For SnSe (rock salt), the goal is a strain normal to the plane of 2.15 %, with a tolerance of 0.20 %. The setting to vary is the biaxial strain in the (110) plane, and each run is a PET-OMat-S calculation in UPET 0.3.1. The available runs cover -2.4, -1.2, +1.2 and +2.4 % and nothing in between.

Starting from −1.2 %, the calculation gives 1.04 %.

So far the result is too low, and a crystal that is stretched in a plane usually gets thinner across it. That points the search toward −2.4 %, where the value becomes 2.08 %.

The value meets the target of 2.15 % within the tolerance. The search is complete after two runs.